Target: a minimum direct gap of 3.70 eV for ZnF2 (rutile), within 0.01 eV. The pressure is varied in AM05 runs with Quantum ESPRESSO 7.5. We can run at 0, 3, 6, 9 and 12 GPa only.

The search starts at 0 GPa, which gives 3.61 eV. The opening run took the outermost setting and fell short of the target. This leaves a single direction open. Moving to 6 GPa gives 3.65 eV.

A straight line through the last two runs reaches the target at about 13.5 GPa. The nearest available setting, 12 GPa, gives 3.70 eV. With this result inside the tolerance, the search is complete.

The runs described above are listed below in the order they were made.

```
pressure (GPa)	minimum direct gap (eV)
0	3.61
6	3.65
12	3.70
```